For TiSi2 (Cmcm), the question is at which biaxial strain in the (010) plane the density reaches 4.017 g/cm³, within 0.004 g/cm³. Calculations with PBE in VASP 6.6.1 answer it one run at a time. Only the following settings can be computed: 0, +0.5, +1 and +1.5 %.

We begin at +1.5 %, which gives 3.935 g/cm³. The value so far is too low. Since stretching a crystal usually lowers its density, the next setting to try is +0.5 %, on the side this points to. It gives 3.990 g/cm³. Drawing a straight line through the two most recent results points to about +0.01 %. We take the closest setting, 0 %, and get 4.017 g/cm³. The target of 4.017 g/cm³ has now been reached closely enough, and the search finishes after three runs.